We look for the uniaxial strain along z at which MoS2 (P6_3/mmc) has a width of the top valence band of 1.94 eV, within 0.01 eV, and run PBEsol calculations in the unnamed code to find it. We can run the calculations only at -3, -2.4, -1.8, -1.2, -0.6 and 0 %.

We start at -3 % and get 2.03 eV. Our first run sits at an extreme setting, and its value comes out too high. Only settings on one side remain, so we try -2.4 % next, which gives 2.00 eV. Fitting a straight line to the last two runs puts the target near -1.20 %. We take -1.2 %, the closest setting, which yields 1.94 eV. This lies within the tolerance, so the search stops here after three runs.